Target: a lattice parameter a of 4.286 Å for GaIn5Se6 (single layer), within 0.010 Å. Variable: share of Se replaced by Te. Method: AM05 in SIESTA 5.4.2. Runs are available only at 0, 33.3, 66.7, 83.3 and 100 %.

At 0 % the result is 3.999 Å. The first run used the setting at one end of the range, and its value came out too low. That leaves only the settings on one side, so 33.3 % is tried next. It gives 4.101 Å. The last two runs, joined by a straight line, put the target near 94 %. The run at 100 %, the closest setting available, gives 4.292 Å. This is within tolerance. The search ends.